Goal: find the strain along [001] under uniaxial stress that brings the density of Si3Ge2SnN8 (Pm) to 4.539 g/cm³, give or take 0.004 g/cm³. Method: PBE+D3(BJ), code: CP2K. Runs are possible only at -2, -1, 0, +1 and +2 %.

The first run, at +1 %, gives 4.518 g/cm³.

The current result is too low. It helps to recall that stretching a crystal usually lowers its density. Following that, we moved to 0 %, with a result of 4.538 g/cm³.

The result lies within the tolerance, and we stop the search at this point.